To find the pressure that brings the volume per atom of H3C8N2O2 (P2_1) to 9.72 Å³ within 0.08 Å³, runs with rVV10 in Quantum ESPRESSO are made at several settings. Runs could be performed at 0, 1.5, 4.5 and 6 GPa and at no other settings.

To begin with, a run at 0 GPa gives 10.39 Å³.

Here the value was too high, and pressure lowers the volume per atom. The next setting chosen on that basis was 1.5 GPa, giving 9.73 Å³.

The result falls within the tolerance, which concluded the search.